Runs with optB88-vdW in CP2K are used to find the share of Cl replaced by Br at which the band gap of Cs2SnCl6 (Fm-3m) equals 0.82 eV within 0.04 eV. Calculations are available only at the following settings: 0, 33.3, 66.7, 83.3 and 100 %.

The first run, at 83.3 %, gives 0.92 eV.

Since the result is too high and one run cannot tell the direction, a second run follows at 100 %. It gives 0.83 eV.

Here the result meets the tolerance, and the search ends.